The goal is the pressure at which Ga2In3As2P3 (R3m) has a volume per atom of 24.0 Å³, to within 0.1 Å³. Each run uses PBEsol in the unnamed code. Only 0, 1, 2, 3 and 4 GPa are open to calculation.

The first setting tried is 0 GPa. It yields 24.3 Å³. Current value: too high. Because pressure lowers the volume per atom, we move to 1 GPa. Result: 24.0 Å³. The target is met at 1 GPa, with 24.0 Å³. That took two runs in total.